Finding the biaxial strain in the (110) plane at which RhO2 (rutile) reaches a target density

At which biaxial strain in the (110) plane does the density of RhO2 (rutile) come to 7.47 g/cm³, within 0.03 g/cm³? This is determined with r2SCAN in the unnamed plane-wave code. The accessible settings are limited to -4.5, -3, -1.5 and 0 %.

Starting at 0 %, the result is 7.21 g/cm³. Because stretching a crystal usually lowers its density, a value that is too low calls for -1.5 %. This gives 7.37 g/cm³. From a straight line through the last two results, the target lies at about -2.4 %. We run at -3 %, the nearest setting available, and obtain 7.53 g/cm³. The target of 7.47 g/cm³ falls between the results for -3 % and -1.5 %, two adjacent settings, and no available setting reaches it within tolerance. The closest run is -3 %, giving 7.53 g/cm³. Straight-line interpolation puts the target at roughly -2.4 %.